## How the change in volume per atom of Si2SnCO8 (P3m1) depends on pressure

The question is at which pressure the change in volume per atom of Si2SnCO8 (P3m1) reaches -2.30 %, within 0.20 %. I answered it with PET-OMat-S calculations in UPET. At the moment the only settings I can compute are 1.5, 3, 4.5 and 6 GPa.

Starting at 4.5 GPa, I got -3.16 %. The result falls short of the target. One run can't tell me which way to move, so I tried 1.5 GPa as well. It came out at -1.11 %. Drawing a straight line through the last two points puts the target near 3.2 GPa. The nearest setting I can use is 3 GPa. It gives -2.17 %. That result meets the target within the tolerance. No further runs are needed.